**Crystals of four elements: locating a target mean nearest-neighbour distance**

Among 13 crystals of four elements, the one sought has a mean nearest-neighbour distance of 2.482 Å, allowing 0.030 Å. Its mean nearest-neighbour distance is obtained candidate by candidate with PET-MAD-S 1.6 in UPET. Below, the candidates appear with their mean atomic mass, which is known in advance.

| candidate | mean atomic mass (u) |
|---|---|
| Zr5Ge3PbC3 (P3m1) | 76.44 |
| AlInSbAs (Pm) | 84.62 |
| Al2BAs2P (I-4m2) | 40.93 |
| Hf2VAlO8 (I-4) | 46.91 |
| CaCd2SbP (P3m1) | 83.53 |
| CsRbSnF6 (P3m1) | 50.12 |
| GaSbAsP (R3m) | 74.34 |
| RbAlPBr (Cc) | 55.83 |
| Sc2GeSnTe5 (Cm) | 102.14 |
| Pb6Te3SeS2 (Cm) | 147.42 |
| Co2NiMo2Si4 (P3m1) | 53.42 |
| ScAl2In3N6 (C2/m) | 43.95 |
| GaIn2As2P (Cm) | 80.03 |

Earlier results for crystals of four elements show that those with a higher mean atomic mass mostly have a larger mean nearest-neighbour distance. This guides the choice among the candidates. Starting with Hf2VAlO8 gives 1.828 Å. Since the result falls short of the target, Sc2GeSnTe5 follows, its mean atomic mass being higher at 102.14 u. The result is 2.869 Å. A straight line through the last two results puts the target at a mean atomic mass of about 81.61 u. Of the remaining candidates, GaIn2As2P comes nearest (80.03 u) and gives 2.465 Å. The search ends here, since this crystal meets the target of 2.482 Å.